Adjusting the biaxial strain in the (001) plane to obtain a given phonon-limited electron mobility at 300 K in SnO2 (rutile)

This section describes how I searched for the biaxial strain in the (001) plane at which the phonon-limited electron mobility at 300 K of SnO2 (rutile) equals 309.6 cm²/(V s) within 2.0 cm²/(V s), with calculations at the PBEsol level in Quantum ESPRESSO 7.5. For the mobility, the bands were fitted to HSE06 in VASP, and the electron–phonon couplings come from a GGA in Quantum ESPRESSO. Only -3, -2, -1 and 0 % can be used as settings.

At -1 %, the first calculation yields 326.0 cm²/(V s). The first result exceeds the target. To find out which way to go, I made a second run at 0 % and obtained 338.8 cm²/(V s). A linear estimate from the last two points gives about -2.3 %, so I chose the nearest available setting, -2 %. This yields 309.6 cm²/(V s). This falls within the tolerance, which ends the search after three runs.